The question is which of 12 crystals of space group Cmc2_1 has a volume per atom of 12.20 Å³, within 0.80 Å³. The volume per atom is calculated with PBEsol in GPAW, one candidate at a time. For all candidates, the mean atomic mass is known beforehand, as shown below.

| candidate | mean atomic mass (u) |
|---|---|
| NiO | 37.3 |
| MnO | 35.5 |
| AlB2N3 | 15.1 |
| Mg3Ti2O7 | 23.4 |
| Ag2SiTe3 | 104.4 |
| YAl2N3 | 30.8 |
| Mg2CdSe2S | 58.5 |
| Pd4Si3Ge | 72.8 |
| K2S3 | 34.9 |
| Na2Se2S | 47.2 |
| Cs2Se3 | 100.5 |
| BaSrCuP2 | 70.1 |

Among crystals of space group Cmc2_1, a higher mean atomic mass has in earlier results mostly gone with a larger volume per atom, which served as a guide in choosing the next candidate. Starting with Mg2CdSe2S, the calculation gives a volume per atom of 25.52 Å³. As the value is above the target, AlB2N3 is chosen next for its lower mean atomic mass of 15.1 u, and it gives 7.19 Å³. Drawing a straight line through the last two points suggests a mean atomic mass of roughly 27.0 u, and Mg3Ti2O7, at 23.4 u, is the closest candidate left. Its value is 10.09 Å³. A straight line through the last two results puts the target at a mean atomic mass of about 29.4 u. Of the remaining candidates, YAl2N3 comes closest with 30.8 u, and it gives 12.40 Å³. Its result meets the target of 12.20 Å³ within the tolerance, which identifies it as the crystal sought.